# Searching over the pressure for a wanted density of SnPbB12 (P4/mmm)

At which pressure does the density of SnPbB12 (P4/mmm) reach 5.071 g/cm³? We allow a tolerance of 0.020 g/cm³ and find the answer with PBE calculations in VASP. It helps to know from the start that runs are possible only at 0, 3, 6 and 12 GPa and at no setting in between.

We begin at 6 GPa. This first run gives 5.256 g/cm³.

Let us use what we know from physics. The current value is too high, and pressure raises the density. That points us toward 0 GPa, and the calculation gives 5.066 g/cm³.

That result lies within the tolerance, and we can stop here. The search took two runs.

Interpolation between the calculated points puts the exact value of 5.071 g/cm³ at about 0.16 GPa.